The question addressed here is which of 13 crystals that contain germanium reaches an effective electron mass of 0.674 mₑ, with a tolerance of 0.020 mₑ. It is answered by calculating the effective electron mass with optB88-vdW in VASP 6.6.1, candidate by candidate. Relaxation of the crystal structures had been carried out beforehand with PBE. The table below shows the minimum direct gap of each candidate, as obtained in earlier calculations.

```
candidate   structure  minimum direct gap (eV)
ZrGeO4          P-4m2                     0.99
Ti2Ge3SnO9     P4/mmm                     2.17
SiGeO4         I4_1md                     2.77
ZrSiGeO6           P2                     4.39
MgGeO3           C2/m                     2.76
SiGeSnO6           P2                     2.66
Zr2GeO6          C222                     4.47
Ti2Pt2SiGe        R3m                     1.18
GePb2O6          C222                     0.69
SiGePbO6           P2                     1.53
ZrGe3O8         P-4m2                     2.45
Y2GeSnO7           Cm                     3.35
GeSnTeSe          R3m                     0.46
```

For crystals that contain germanium, previous results show a tendency for the effective electron mass to be larger where the minimum direct gap is larger. This is used to guide the search.

Ti2Pt2SiGe is taken as the starting candidate, and its effective electron mass is found to be 0.554 mₑ.

With the value too low, Ti2Ge3SnO9 is chosen next for its larger minimum direct gap of 2.17 eV. The calculation returns 0.307 mₑ.

With Ti2Ge3SnO9, the value departs from the target rather than approaching it, so the minimum direct gap cannot be the sole guide. The search is continued. With the value too low, Zr2GeO6 is chosen next for its larger minimum direct gap of 4.47 eV. The calculation returns 0.684 mₑ.

The result is within the tolerance, and the search ends with this crystal.